Ti2SO (Imm2): setting the mean nearest-neighbour distance by strain along [100] under uniaxial stress

Calculations with PBEsol, run in VASP, are used to find the strain along [100] under uniaxial stress at which Ti2SO (Imm2) has a mean nearest-neighbour distance of 2.222 Å to within 0.002 Å. Runs can be performed only at -2, -1, 0, +1 and +2 %.

The first run, at +2 %, gives 2.255 Å. With the result too high and given that stretching a crystal usually moves its atoms apart, the search moves to +1 %: 2.245 Å. The straight line through the two most recent runs meets the target at about -1.3 %. At -1 %, the nearest setting, the result is 2.225 Å. That moved towards the target but fell short. Going further, to -2 %, gives 2.216 Å. No available setting gives 2.222 Å within the tolerance. The neighbouring settings -2 % and -1 % bracket it, and -1 % is the closer, with 2.225 Å. On a straight line between them, the target is reached at about -1.3 %.